# Finding the biaxial strain in the (001) plane that gives W2MoSe3S3 (Cm) a prescribed volume per atom

The question to be answered is at which biaxial strain in the (001) plane the volume per atom of W2MoSe3S3 (Cm) reaches 19.25 Å³, within 0.05 Å³. It is answered by calculations with PET-OMat-S+D3(BJ) in UPET 0.3.1. Calculations can be carried out at the following settings only: -1.6, -0.8, 0, +0.8 and +1.6 %.

A first run is made at -1.6 %, and a value of 18.27 Å³ is obtained. It is known that stretching a crystal usually gives it more volume. With the current value too low, the setting is therefore moved to -0.8 %, and 18.52 Å³ is obtained. Drawing a straight line through the two most recent results places the target at about +1.54 %. The calculation is carried out at +1.6 %, the setting closest to this, giving 19.28 Å³. Since this lies within the tolerance, no further run is needed.

In the table that follows, the runs are reproduced in the sequence in which they were carried out.

```
strain (%)  volume per atom (Å³)
-1.6                       18.27
-0.8                       18.52
1.6                        19.28
```